We used GPAW with PBEsol to work out which biaxial strain in its plane gave As2Te3 (single layer) a band gap of 0.62 eV, allowing 0.01 eV either way. Only the settings -0.8, 0, +0.8 and +1.6 % are admissible for the calculations.

To begin with we ran at 0 %, and the result was 0.59 eV.

The value was below the target, but a single point did not show the direction, so we tried −0.8 % next and got 0.62 eV.

That landed within the tolerance, which ended the search.